For TaGa (Cmmm), the strain along [010] under uniaxial stress is sought at which the Fermi velocity comes to 5.193 ×10⁵ m/s within 0.020 ×10⁵ m/s. The runs use PBE in FLEUR. Calculations are available only at the following settings: -3, -1.5, 0, +1.5 and +3 %.

The run at 0 % comes first and gives 5.514 ×10⁵ m/s.
A second run is needed to find the direction, since the value is too high. At +3 % it gives 5.204 ×10⁵ m/s.
The target of 5.193 ×10⁵ m/s is thus met within the tolerance, and the search stops here.